## Choosing the biaxial strain in the (0001) plane for a wanted density of Na2WSnO6 (R-3)

The density of Na2WSnO6 (R-3) should come to 6.386 g/cm³, within 0.010 g/cm³. Runs with PBEsol in VASP search for the biaxial strain in the (0001) plane that gives it. Calculations can be done at -1.5, -0.75, 0, +0.75 and +1.5 % and at no other settings.

At 0 %, the first run gives 6.268 g/cm³.

The current result is too low. This points to -1.5 %, because stretching a crystal usually lowers its density, and the run at -1.5 % gives 6.380 g/cm³.

This meets the target of 6.386 g/cm³ within tolerance, and no further runs are needed.